Which of 10 crystals of space group Pmm2 has a formation energy of -2.6552 eV/atom, within 0.0500 eV/atom? The formation energy is calculated for one candidate at a time, with r2SCAN in VASP 6.6.1.

Below, the mean nearest-neighbour distance of each candidate is given as found in earlier calculations.

```
candidate,mean nearest-neighbour distance (Å)
In2Ni6BiSb,2.50
ZrTi2TaSi8,2.52
In4SbN3,2.27
In4PN3,2.22
Ta5WN6,2.21
In4AsN3,2.24
GaCu6Sb,2.58
GeSnPbC,2.38
ZrHfSn2O6,2.09
TaZn2SbAs4,2.49
```

The choice here is guided by earlier results for crystals of space group Pmm2: a larger mean nearest-neighbour distance mostly comes with a higher formation energy.

We start with GeSnPbC, which gives 0.7827 eV/atom.

To bring the value down, the search moves to a smaller mean nearest-neighbour distance. With 2.09 Å, ZrHfSn2O6 is chosen, and it gives -2.6828 eV/atom.

With this result, the search has found its crystal after two runs.